The task was to find which of 13 crystals of space group I4/m has a band gap of 2.20 eV, within 0.10 eV. The band gap was calculated for one candidate at a time with PBEsol in GPAW. Previously calculated formation energies of the candidates are listed below.

```
candidate	formation energy (eV/atom)
Sr2LaNbO6	-3.0533
TiRuPb2O6	-1.6884
Sr2MgWO6	-2.8322
Sr2ZrSnO6	-2.8727
YSc4N5	-1.9953
Ca2HfPbO6	-2.5307
Ba2CaWS6	-1.4340
Co4NiSi10	-0.5645
HfSnPb2O6	-2.0233
Li4VH4	-0.1839
B2Te5	0.1998
Sr2PdTeO6	-1.8185
Ca2ZrTiO6	-3.2649
```

Earlier results for crystals of space group I4/m showed that those with a higher formation energy mostly had a smaller band gap. This trend was used to choose the next candidate.

The search started with Co4NiSi10, which gave 0.00 eV.

Too low. The next candidate, HfSnPb2O6, had a lower formation energy (-2.0233 eV/atom) and gave 2.26 eV.

This crystal satisfied the criterion, and the search was closed.